Screening of crystals of space group Cm for a target maximum zone-centre phonon frequency without LO shift

Among 11 crystals of space group Cm, a crystal with a maximum zone-centre phonon frequency without LO shift of 807.98 cm⁻¹, within 20.00 cm⁻¹, was sought. The maximum zone-centre phonon frequency without LO shift was calculated for one candidate at a time with PET-OMAD-S in UPET 0.3.1. The mean atomic mass of each candidate, known beforehand, is listed below.

| candidate | mean atomic mass (u) |
|---|---|
| Ga3B3Sb4As2 | 73.2 |
| Zn2CdSe2S | 72.2 |
| YAlInN3 | 45.5 |
| In6SbP5 | 80.5 |
| Al2In4SbAs5 | 84.1 |
| AlGa5N6 | 38.3 |
| Al3GaSbAs3 | 62.1 |
| HfTaC2 | 95.9 |
| HfSiC2 | 57.6 |
| Ga3InSbAs3 | 83.8 |
| Al3In3As2P4 | 58.3 |

Earlier results for crystals of space group Cm show that those with a higher mean atomic mass mostly have a lower maximum zone-centre phonon frequency without LO shift. This trend guided the choice of candidates.

1. First, Ga3B3Sb4As2 was calculated. The result is 577.14 cm⁻¹.
2. The value lies below the target. HfSiC2, whose mean atomic mass is lower at 57.6 u, was calculated next and gives 817.83 cm⁻¹.

This crystal meets the criterion, and the search stops here.